The search described below seeks the pressure at which Ni3PtSi3Ge (Pm) has a volume per atom of 13.12 Å³, within 0.03 Å³, with every run done with PET-OMat-S in UPET 0.3.1. Runs are available at 0, 3, 6 and 9 GPa and at no other settings, which means the setting in question can only be one of these.

The search begins at 0 GPa, where the result is 13.36 Å³. It is known that pressure lowers the volume per atom. With the current value too high, this pointed the search toward 6 GPa, and the run there gave 12.90 Å³. A straight line through the last two runs reaches the target at about 3.1 GPa, so the nearest available setting, 3 GPa, is taken next and gives 13.12 Å³. That is close enough to 13.12 Å³ to fall within the tolerance, and no further runs were needed.